The aim here is to find the biaxial strain in the (100) plane at which AlInSbAs (Pmm2) has a mean nearest-neighbour distance of 2.5771 Å, within 0.0008 Å. The mean nearest-neighbour distance was calculated with SevenNet-0+D3(BJ) in SevenNet 0.13.0. Runs could be performed only at -0.75, 0, +0.75 and +1.5 %.

The search begins at +0.75 %, with a result of 2.5822 Å. At this point the value is too high. It is known that stretching a crystal usually moves its atoms apart. Following this, we chose 0 %, which gives 2.5768 Å. This is within the tolerance, so the search is complete.